**Finding a crystal with a set volume per atom among crystals that contain bismuth**

Runs with PBE in VASP are used to find a crystal with a volume per atom of 18.84 Å³, within 0.70 Å³. There are 16 crystals that contain bismuth to choose from, and they are calculated one at a time.

The candidates and their known mean atomic mass are listed below.

\begin{tabular}{lr}
\hline
candidate & mean atomic mass (u) \\
\hline
B3BiO6 (C2) & 33.74 \\
BaSrCrBiSe6 (F-43m) & 95.98 \\
Li2BiSbTe4 (Pmma) & 106.88 \\
HgBiO2 (P6\_3/mmc) & 110.39 \\
Nb3Bi (Pm-3n) & 121.92 \\
LiZrHfBiO6 (I-4) & 58.16 \\
In7Au4Bi (Amm2) & 150.05 \\
ZnBi2O6 (P4\_2/mnm) & 64.37 \\
PdPtBiSb (P3m1) & 158.06 \\
PdBi (NiAs type) & 157.70 \\
SrCaMn2Bi4 (P4mm) & 134.19 \\
Mn3BiSb (R-3m) & 99.11 \\
Bi5As3 (R3m) & 158.71 \\
GaBiO3 (R32) & 65.34 \\
Pt6BiSb (I4mm) & 187.65 \\
GeBiSbTe4 (P2/m) & 130.54 \\
\hline
\end{tabular}

For crystals that contain bismuth, earlier results link mean atomic mass and volume per atom. A higher value of one mostly comes with a higher value of the other. The choice of candidates follows this. The first candidate is In7Au4Bi. Its volume per atom comes out as 25.59 Å³. The value is above the target. The next candidate should have a lower mean atomic mass. HgBiO2 has 110.39 u, and it gives 20.25 Å³. By a straight line through the last two points, the target lies near a mean atomic mass of 99.92 u. Of the candidates left, Mn3BiSb is closest, with 99.11 u. It yields 18.64 Å³. The target of 18.84 Å³ is reached within the tolerance. This crystal is the answer, found after three runs.